**Share of Si replaced by Ge needed for a target mean nearest-neighbour distance of Pd3PtSi4 (Cmc2_1)**

Aim: find the share of Si replaced by Ge at which the mean nearest-neighbour distance of Pd3PtSi4 (Cmc2_1) reaches 2.4834 Å, within 0.0030 Å. Calculations with PBEsol in GPAW answer this. Runs are possible only at 0, 25, 50, 87.5 and 100 %.

Run 1 is at 50 %. It gives 2.4560 Å.

Below the target. One point gives no direction. Second run at 100 %: 2.4844 Å. This is within the tolerance. The search ends.